### Screening crystals of two elements for a given volume per atom

We search 15 crystals of two elements for a volume per atom of 28.66 Å³, allowing 1.00 Å³. The volume per atom of each candidate is computed separately with r2SCAN+D4 in VASP. The following table gives the known mean atomic mass for all candidates.

<table>
<tr><th>candidate</th><th>mean atomic mass (u)</th></tr>
<tr><td>Li2S (antifluorite)</td><td>15.3</td></tr>
<tr><td>InPd (rock salt)</td><td>110.6</td></tr>
<tr><td>NbRu (P4/mmm)</td><td>97.0</td></tr>
<tr><td>HgTe (Cmcm)</td><td>164.1</td></tr>
<tr><td>PbTe (rock salt)</td><td>167.4</td></tr>
<tr><td>TiAl3 (I4/mmm)</td><td>32.2</td></tr>
<tr><td>ZrB2 (P6/mmm)</td><td>37.6</td></tr>
<tr><td>SnTe (zinc blende)</td><td>123.2</td></tr>
<tr><td>LiF (wurtzite)</td><td>13.0</td></tr>
<tr><td>CdTe (zinc blende)</td><td>120.0</td></tr>
<tr><td>TaN (P-62m)</td><td>97.5</td></tr>
<tr><td>KF (rock salt)</td><td>29.0</td></tr>
<tr><td>NbH (I4/mmm)</td><td>47.0</td></tr>
<tr><td>Al2O3 (P-6m2)</td><td>20.4</td></tr>
<tr><td>RbBr (rock salt)</td><td>82.7</td></tr>
</table>

Earlier results for crystals of two elements show that those with a higher mean atomic mass mostly have a larger volume per atom. This guides the choice of candidates.

First, NbRu: the result is 15.72 Å³. This is too low, so the next candidate has a higher mean atomic mass: HgTe, with 164.1 u. It gives 28.89 Å³. This is within the tolerance, so this crystal is the one sought.